## Crystals of space group I-4m2 that contain arsenic: selection by elastic constant C11

The task is to find which of 14 crystals of space group I-4m2 that contain arsenic has an elastic constant C11 of 133.68 GPa, within 2.00 GPa. Single-candidate runs with PET-OMat-S+D3(BJ) in UPET 0.3.1 are used. For each candidate, the formation energy from earlier calculations is as follows.

```
candidate   formation energy (eV/atom)
In2BAs2P                         0.115
Al6GaAs7                        −0.392
AlGa2SbAs2                      −0.238
AlIn4As5                        −0.205
GaIn2As2P                       −0.201
Al2InAs2P                       −0.356
AlIn2As2P                       −0.246
Al2InAsP2                       −0.387
Al2BAsP2                        −0.228
Al2InAs2N                       −0.353
GaIn2As3                        −0.191
Al2InSbAs2                      −0.194
Al2GaAsP2                       −0.458
Al5As2P3                        −0.506
```

Earlier results for crystals of space group I-4m2 that contain arsenic show that those with a higher formation energy mostly have a lower elastic constant C11. This guides the choice of candidates.

The first candidate is Al2InAs2P. Its elastic constant C11 comes out as 126.32 GPa. The result is too low. Al6GaAs7, with a lower formation energy of −0.392 eV/atom, follows and gives 133.53 GPa. This is within the tolerance of the target, so this crystal is the one sought.